Picking one of the crystals of space group Amm2 by its bulk modulus

This search covers 14 crystals of space group Amm2. The target is a bulk modulus of 83.8 GPa, within 5.0 GPa. We run PBE in the unnamed code for one candidate at a time.

Earlier calculations give the mean nearest-neighbour distance of each candidate. The table lists them.

| candidate | mean nearest-neighbour distance (Å) |
|---|---|
| Mg2ZnCdO4 | 2.0051 |
| Ba2Sr2RuMoO8 | 2.1751 |
| CaZrSi2 | 2.6450 |
| Ta6CN5 | 2.0912 |
| MgZnCd2O4 | 2.0404 |
| MgZnGe4O10 | 1.8858 |
| MgZnSi4O10 | 1.7466 |
| Mg3CdSeS3 | 2.5019 |
| CdCu3SeS3 | 2.3264 |
| MgZr4ZnO10 | 2.0344 |
| Rb3KNiHgO4 | 2.2346 |
| MgZnSn4O10 | 2.0366 |
| Ga4SbAsP2 | 2.4491 |
| Al4SbAs2P | 2.4629 |

Among crystals of space group Amm2, the bulk modulus is mostly lower where the mean nearest-neighbour distance is larger. This is known from earlier results. We choose candidates with it in mind.

The search begins with MgZnCd2O4, which gives 97.9 GPa. The result is too high. Next comes a crystal with a larger mean nearest-neighbour distance. We take Ta6CN5 (2.0912 Å) and get 299.9 GPa. The rule of thumb fails for Ta6CN5. Its result moved away from the target. So the mean nearest-neighbour distance alone does not decide it. We go on. Being too high, the result led to the choice of CaZrSi2, a crystal with a larger mean nearest-neighbour distance of 2.6450 Å, which yielded 87.2 GPa. This value is close enough to 83.8 GPa. We have found our crystal.